The aim is to find, among 14 oxygen-doped crystals that contain nitrogen, a crystal whose change in volume per atom is 0.61 %, to within 0.05 %. Candidates are calculated one after the other using PBEsol in VASP 6.6.1.

For each candidate, the distance to the site's neighbours is known from earlier calculations:

```
candidate   crystal structure                     defect  mean distance to neighbours (Å)
Al4PN3                     Pm  O-doped, cell of 32 atoms                           1.9807
Sc4AlN5                  I4/m  O-doped, cell of 30 atoms                           2.2560
ZrHfN2                 P4/nmm  O-doped, cell of 32 atoms                           2.3192
Nb2W3C2N3                P3m1  O-doped, cell of 40 atoms                           2.2392
Ga3InN4                  P3m1  O-doped, cell of 32 atoms                           2.0989
AlGa5As2N4               P3m1  O-doped, cell of 36 atoms                           2.0851
Fe3N                   P6_322  O-doped, cell of 24 atoms                           1.9379
Al2Ga3InN6               P3m1  O-doped, cell of 36 atoms                           2.0864
MgGeN2                    R3m  O-doped, cell of 28 atoms                           2.1081
MgSnN2                    R3m  O-doped, cell of 28 atoms                           2.0909
Hf2Ti2CN3              P4/mmm  O-doped, cell of 32 atoms                           2.2979
TaNbN                  P4/nmm  O-doped, cell of 24 atoms                           2.2812
Sc2AlN3                 P-3m1  O-doped, cell of 24 atoms                           2.2036
P3N5                     Imm2  O-doped, cell of 32 atoms                           1.6299
```

For oxygen-doped crystals that contain nitrogen, earlier results point to a simple pattern: the distance to the site's neighbours and the change in volume per atom tend to move in opposite directions. A larger distance to the site's neighbours mostly means a smaller change in volume per atom, and the choice follows from that.

The search starts with O-doped MgSnN2, which gives 0.55 %. The value falls short, so the search turns to O-doped AlGa5As2N4, whose distance to the site's neighbours is smaller at 2.0851 Å. Its result is 0.64 %. So this is the crystal in question, and the search stops after two runs.